## Search over pressure for a target mean nearest-neighbour distance of TlBiS2 (R-3m)

The question addressed was at what pressure the mean nearest-neighbour distance of TlBiS2 (R-3m) would be 2.9420 Å, with a tolerance of 0.0030 Å. It was answered by a series of MACE-MPA-0 calculations in MACE. The calculations were restricted to 0, 1, 2 and 4 GPa, and no other settings were available.

Starting at 2 GPa, the calculation gave a value of 2.9243 Å. The current value was too low, and because pressure usually brings the atoms closer together, the search turned to the side this implied. At 1 GPa the result was 2.9416 Å. As this was within the tolerance, the search stopped at that point.